The aim is the pressure at which the Fermi velocity of Au (fcc) comes to 14.355 ×10⁵ m/s, within 0.020 ×10⁵ m/s. The runs use r2SCAN in GPAW 26.7.0. No setting other than 0, 4, 8 and 16 GPa can be run.

The first run, at 0 GPa, gives 14.258 ×10⁵ m/s. Since the first run sat at the edge of the available settings and fell short of the target, the search can move in one direction only. 4 GPa comes next and yields 14.363 ×10⁵ m/s. This matches the target within the tolerance. The search ends here, after two runs. Between the runs, interpolation gives about 3.70 GPa for a value of exactly 14.355 ×10⁵ m/s.